To find the pressure at which BiSCl (Pnma) has a lattice parameter c of 9.36 Å (within 0.03 Å), calculations were run with PBE+D3(BJ) using GPAW 26.7.0. Within this data set, results can only be looked up at 0, 1.5, 3 and 6 GPa.

The first setting tried is 1.5 GPa, and the result is 9.52 Å.

At this point the value is too high. The search continues on the side given by the fact that pressure usually shortens the lattice parameters, which leads to 3 GPa and a result of 9.38 Å.

Since this falls within the tolerance, the search is complete.